For RuMo (WC type), we vary the pressure until the mean nearest-neighbour distance matches 2.6887 Å to within 0.0010 Å, calculated with PBEsol in the unnamed plane-wave code. Runs can be carried out only at 0, 2.5, 5 and 7.5 GPa, with no intermediate settings.

A first calculation at 0 GPa returns 2.7098 Å. The value obtained so far is too high. It is known that pressure usually brings the atoms closer together, so the search moves to 5 GPa and obtains 2.6961 Å.

From a straight line through the last two runs, the target lies near 7.7 GPa. Running at the nearest setting, 7.5 GPa, yields 2.6893 Å. This lies within the tolerance, and the search ends after three runs.